We want to find which of 12 crystals of three elements has a maximum zone-centre phonon frequency without LO shift of 460.6 cm⁻¹, within 30.0 cm⁻¹. We calculate the maximum zone-centre phonon frequency without LO shift for one candidate at a time with PET-MAD-S 1.6 in UPET.

The table below lists the volume per atom for each candidate, taken from earlier calculations.

```
candidate,structure,volume per atom (Å³)
Mg3BN3,P4/mmm,10.695
Hf4CuAg,C2/m,19.455
SiPbC2,P3m1,14.201
PdPt2S3,Cmc2_1,17.728
Ge3TeS2,P-3m1,22.112
Li4InGe,P-6m2,17.041
ScAg2Au,Heusler,18.052
NbWO4,I-4m2,11.342
NaAg4Cl5,C2/m,21.644
ZrNb3N4,R-3m,11.129
KBeSb,P6_3/mmc,27.785
TaVSe5,Pm,28.072
```

Earlier results for crystals of three elements show that those with a larger volume per atom mostly have a lower maximum zone-centre phonon frequency without LO shift. I use this to guide the choice.

The first candidate is TaVSe5, and its maximum zone-centre phonon frequency without LO shift is 358.3 cm⁻¹. To raise the result, we look for a crystal with a smaller volume per atom. KBeSb, at 27.785 Å³, gives 484.9 cm⁻¹. This matches 460.6 cm⁻¹ within the tolerance, so the search ends here after two runs.